This section looks for the biaxial strain in the (0001) plane at which the density of NbN (WC type) is 8.03 g/cm³, within 0.01 g/cm³. All runs use PET-MAD-S 1.6 in UPET. The accessible settings are limited to -0.5, 0, +0.5 and +1 %, and no intermediate values can be run.

A first run at 0 % yields 8.10 g/cm³. So far the result is too high, and stretching a crystal usually lowers its density. This points to +1 % as the next setting, which yields 7.97 g/cm³. From a linear estimate through the last two runs, the target lies near +0.54 %. The run at +0.5 %, the closest available, gives 8.03 g/cm³. This meets the target of 8.03 g/cm³ within the tolerance, and no further runs are needed after three runs.